PBE calculations in GPAW 26.7.0, done one candidate at a time, are used to find which of 11 films with (001) faces has an electron affinity within 0.10 eV of 0.64 eV. The crystal structures used here had been relaxed beforehand with PBEsol.

The table below gives the band gap for each candidate, taken from earlier calculations.

\begin{tabular}{lrrr}
\hline
candidate & crystal structure & film & band gap (eV) \\
\hline
KF(001) & rock salt & 21.2 Å & 5.0 \\
ZrO2(001) & I4\_1/amd & 13.3 Å & 3.2 \\
TiO2(001) & P2\_1/c & 4.9 Å & 2.8 \\
MgZnO2(001) & – & 8 Å, Zn at the surface & 1.4 \\
Os3Te2Se4(001) & – & 9 Å, Te at the surface & 0.2 \\
SnF2(001) & P4\_12\_12 & 8.2 Å & 3.8 \\
SnS2(001) & Fd-3m & 10.3 Å & 0.9 \\
Sc2GaN3(001) & I4/mmm & 6.6 Å & 1.0 \\
KCl(001) & rock salt & 12.5 Å & 5.0 \\
PbTe(001) & rock salt & 12.9 Å & 1.0 \\
CsCNO(001) & Pnma & 11.2 Å & 4.4 \\
\hline
\end{tabular}

For films with (001) faces, earlier results suggest that the electron affinity is mostly smaller where the band gap is larger. We use this as a guide.

Sc2GaN3(001) is the first candidate. Its result is 2.40 eV.

This is too high, so we move to a crystal with a larger band gap: ZrO2(001), with 3.2 eV. It gives 2.76 eV.

ZrO2(001) does not follow the rule of thumb, since its result lies further from the target. So the band gap is not all that counts, and the search continues. Since the result is above the target, the next candidate should have a larger band gap. We choose KF(001) (5.0 eV), which gives 0.71 eV.

With this result inside the tolerance, the search stops here, after three runs.